A search among films with (10-10) faces for a given surface energy

This page tracks a search through 13 films with (10-10) faces for a surface energy of 2.24 J/m² within 0.10 J/m², with each candidate calculated separately in UPET at the PET-MAD-S 1.6 level. Below is the mean nearest-neighbour distance of every candidate as obtained in earlier calculations.

```
candidate          crystal structure    film  mean nearest-neighbour distance (Å)
Ti2Ga(10-10)                P6_3/mmc   7.8 Å                               2.6173
La2CdPd4Pb(10-10)              P-3m1  12.1 Å                               2.8070
SrMg2(10-10)                P6_3/mmc  16.7 Å                               3.3418
Ta5NbN6(10-10)                 P-62m  13.5 Å                               2.0523
CuCl(10-10)                 wurtzite   6.6 Å                               2.2503
TiMoN2(10-10)                  P-3m1   5.0 Å                               2.0428
CuAu2Sn3(10-10)                P-3m1   7.4 Å                               2.6685
Ta2NbN3(10-10)                 P-62m   4.5 Å                               1.9994
ScAgGe(10-10)                  P-62m   3.9 Å                               2.6602
ZrRe2(10-10)                P6_3/mmc   4.6 Å                               2.6310
ZrTi2N3(10-10)                 P-3m1   5.3 Å                               1.9603
Al3CoNi2(10-10)                P-3m1   3.5 Å                               2.3413
InSb(10-10)                 wurtzite  15.9 Å                               2.8087
```

To pick candidates, we rely on what earlier results for films with (10-10) faces show: those with a larger mean nearest-neighbour distance mostly have a lower surface energy.

The search begins with Al3CoNi2(10-10), at 2.37 J/m². That is too high, so a crystal with a larger mean nearest-neighbour distance is next: Ti2Ga(10-10), whose mean nearest-neighbour distance is 2.6173 Å. It gives 2.29 J/m². This crystal therefore fulfils the search, which ends after two runs.